Selecting from crystals that contain phosphorus by mean nearest-neighbour distance

Using the unnamed code with PBE, the workflow calculates the mean nearest-neighbour distance of 13 crystals that contain phosphorus one by one until it finds a value of 2.3213 Å, within 0.0400 Å. The mean atomic mass of every candidate is already known and is listed in the table below.

| candidate | structure | mean atomic mass (u) |
|---|---|---|
| Ga3InP4 | P-43m | 56.0 |
| NiP | NiAs type | 44.8 |
| Fe2P3H3O9 | P6_3/m | 20.7 |
| Ta3NbP4 | C2 | 95.0 |
| Al2SbP | R3m | 51.7 |
| AlGaSbP | P3m1 | 62.4 |
| NbCrW2AsP | Pm | 103.1 |
| B6Sb2PN3 | P31m | 31.8 |
| K4ZnAsP | R3m | 46.8 |
| V2MnCoP2 | R3m | 46.3 |
| NbPO4 | Cmcm | 31.3 |
| Sr2SnSbP2 | P4mm | 79.6 |
| Al2Ga2InAs2P3 | Cm | 55.1 |

In earlier results for crystals that contain phosphorus, crystals whose mean atomic mass is higher mostly have a mean nearest-neighbour distance that is larger, which serves as a guide for the selection.

1. Beginning with NbCrW2AsP, the workflow obtains a mean nearest-neighbour distance of 2.5449 Å.
2. This is too high, so the next candidate should have a lower mean atomic mass. The choice is Ta3NbP4, whose mean atomic mass is 95.0 u, and it gives 2.5336 Å.
3. Since the result lies above the target, a crystal with a lower mean atomic mass is taken next: AlGaSbP, at 62.4 u, which gives 2.4687 Å.
4. With the last result too high, Al2SbP is chosen next for its lower mean atomic mass of 51.7 u. Its calculation gives 2.4678 Å.
5. Since the result lies above the target, a crystal with a lower mean atomic mass is taken next: V2MnCoP2, at 46.3 u, which gives 2.2958 Å.

Since the result lies within the tolerance around the target of 2.3213 Å, this crystal is the one sought, and the search is complete.